For LaMgTl (P-62m), the density depends on share of Tl replaced by Ga. Which value gives 5.750 g/cm³, within 0.100 g/cm³? PBE calculations in the unnamed plane-wave code decide. We may pick from 0, 33.3, 66.7 and 100 %. No other setting can be run.

Run one is at 100 %. It yields 5.011 g/cm³. The first run used the setting at one end of the range. Its result was too low. Only settings on one side remain, so 33.3 % comes next. It gives 6.416 g/cm³. Draw a straight line through the last two results. It hits the target at about 65 %. We run the nearest setting, 66.7 %, and get 5.719 g/cm³. This is close enough to 5.750 g/cm³. The answer is 66.7 %, with 5.719 g/cm³, after three runs.